The target is a minimum direct gap of 4.12 eV for CaCdF4 (R-3m), within 0.01 eV. The setting to vary is the biaxial strain in the (10-10) plane. Each run uses LDA in GPAW 26.7.0. The crystal structures were relaxed beforehand with a different method, PBE. The available settings are 0, +0.75, +1.5 and +2.25 %, and no others.

At 0 %, the first run gives 4.27 eV. The first run sat at an end of the range. Its value was too high. So only the settings on one side are left. We try +0.75 % next and get 4.22 eV.

A straight line through the last two runs reaches the target at about +2.25 %. The nearest available setting is +2.25 %. It gives 4.12 eV. That is close enough. The search took three runs.